This search concerns AlGaIn2Sb2As2 (Cm). We want its volume per atom to come to 28.618 Å³, within 0.020 Å³, by choosing the strain along [001] under uniaxial stress. Each setting is calculated with PBEsol in VASP 6.6.1. The calculations can be done only at -1.6, -0.8, 0, +0.8 and +1.6 %.

We start at 0 %. The result is 28.416 Å³.

The last result was too low. The next step follows from the fact that stretching a crystal usually gives it more volume. We therefore try +1.6 %. The run gives 28.632 Å³.

The result agrees with 28.618 Å³ within the tolerance. The search ends after two runs.